Tuning the volume per atom of FeNi3 (Pmmn) by biaxial strain in the (001) plane

The volume per atom of FeNi3 (Pmmn) is to reach 11.49 Å³, within 0.02 Å³, by a suitable choice of biaxial strain in the (001) plane. Calculations with PBE in VASP find it. The available settings are limited to 0, +1, +2 and +3 %.

Start at 0 %: the result is 11.09 Å³. With the value too low and given that stretching a crystal usually gives it more volume, the search moves to +2 %. Result: 11.36 Å³. Drawing a straight line through the last two points puts the target near +3.0 %. We run the nearest setting, +3 %, and get 11.50 Å³. This lies within the tolerance, so the search ends after three runs.